### Finding a crystal with a set transverse speed of sound among crystals of space group P3m1

In this section I try to find which of 15 crystals of space group P3m1 has a transverse speed of sound of 1.875 km/s to within 0.080 km/s, calculating the transverse speed of sound of one candidate after another with PET-OMAD-S in UPET 0.3.1. The table below lists the known mean atomic mass of all the candidates.

\begin{tabular}{lr}
\hline
candidate & mean atomic mass (u) \\
\hline
AlIn5Sb4P2 & 95.8 \\
Al2GaIn3Sb6 & 99.9 \\
Y2AlInN4 & 47.0 \\
AlWAsC & 74.4 \\
Ga5InSbAs5 & 80.0 \\
ScGaInN3 & 45.3 \\
BaGaSnH & 81.7 \\
Ga2InAs3 & 79.8 \\
Cd2HgSeS2 & 94.8 \\
TiMoCN & 42.5 \\
In2SbAs & 106.6 \\
ZrWC & 95.7 \\
AlNiCu & 49.7 \\
Al3As2P & 43.6 \\
Zn3Be3Se5S & 54.2 \\
\hline
\end{tabular}

Previous results for crystals of space group P3m1 reveal a tendency for a higher mean atomic mass to accompany a lower transverse speed of sound, and the candidates were chosen with this in mind.

Starting with Al2GaIn3Sb6, the transverse speed of sound comes out as 2.082 km/s. The value is above the target, so the search moves to a candidate with a higher mean atomic mass. This is In2SbAs, whose mean atomic mass is 106.6 u, and it gives 1.880 km/s. This meets the target of 1.875 km/s within the tolerance, so the search ends with this crystal after two runs.